## Target density of Ga3InO6 (R3): determination of the share of Ga replaced by Al

The share of Ga replaced by Al is sought at which Ga3InO6 (R3) has a density of 5.094 g/cm³ within 0.080 g/cm³. Each run is a MACE-MPA-0+D3(BJ) calculation in MACE 0.3.16. Runs can be performed at 0, 33.3, 66.7 and 100 % and at no other setting.

The first run, at 0 %, gives 6.618 g/cm³. With the first run at an extreme setting giving too high a value, the search can continue on one side only. It continues with 33.3 %, which gives 6.133 g/cm³.

Moving further in the same direction, a run at 66.7 % gives 5.677 g/cm³. The change went the right way but not far enough. At 100 %, further on, the result is 5.090 g/cm³. The target 5.094 g/cm³ is met within the tolerance, which ends the search after four runs.